This part asks at which biaxial strain in the (001) plane the volume per atom of HfO2 (P4_2/nmc) comes to 10.85 Å³, with a tolerance of 0.01 Å³. To answer this, calculations were run with PET-MAD-S 1.6+D3(BJ) in UPET. Calculations can only be carried out at the following settings: -1.5, -1, -0.5 and 0 %.

At 0 %, the first calculation gives 11.02 Å³. Because stretching a crystal usually gives it more volume, and the value at this point is too high, it makes sense to move to -0.5 %. This run gave 10.94 Å³. A straight line through the last two runs reaches the target at about -1.06 %. The nearest setting available is -1 %, which gives 10.85 Å³. This meets the target of 10.85 Å³ within the tolerance, and the search ends.